Tuning the band gap of Zr3Hf2O10 (I4/mmm) through the biaxial strain in the (001) plane

The question was what biaxial strain in the (001) plane brings the band gap of Zr3Hf2O10 (I4/mmm) to 3.34 eV, give or take 0.03 eV. I searched for the answer with r2SCAN in VASP. I should mention that the geometries were relaxed beforehand with PBE. Of all the settings, only 0, +1, +2 and +3 % are open to me for runs.

My first run, at 0 %, gave 3.87 eV.

The value from my first run was too high, and that run had used the last setting available in that direction. That left one side only, so I tried +2 % and got 3.55 eV.

The last two runs, joined by a straight line, point to about +3.3 %. I went with +3 %, the closest I could do, which gave 3.35 eV.

This meets the target of 3.34 eV within the tolerance, and I ended the search after three runs.